Finding the pressure that brings TaO2F (P4_2/mmc) to a chosen mean nearest-neighbour distance

We look for the pressure that brings the mean nearest-neighbour distance of TaO2F (P4_2/mmc) to 1.9510 Å, within 0.0010 Å, using PBE calculations in VASP. Each candidate setting must come from this list: 0, 1.5, 3, 4.5 and 6 GPa.

The first run, at 0 GPa, gives 1.9658 Å. The current value is too high. It is known that pressure usually brings the atoms closer together, so the search shifts to 3 GPa and finds 1.9558 Å. Fitting a straight line to the last two runs, we expect the target at about 4.4 GPa. The run at 4.5 GPa, the nearest setting, returns 1.9511 Å. That is within the tolerance, so the search stops here.